The question addressed is at which strain along [001] under uniaxial stress the volume per atom of Si3Sn (Fmm2) reaches 24.948 Å³, within 0.010 Å³. This is answered by PET-MAD-S 1.6 calculations in UPET 0.3.1. For this question, results can be obtained at 0, +1, +2 and +3 % only.

A first run was made at 0 %, giving 24.770 Å³. It is known that stretching a crystal usually gives it more volume. As the current value is too low, +1 % is chosen for the next run, and a value of 24.858 Å³ is obtained. Drawing a straight line through the last two results gives about +2.0 % for the target. At +2 %, the nearest setting available, 24.952 Å³ was found. The tolerance is met, so the search is ended here.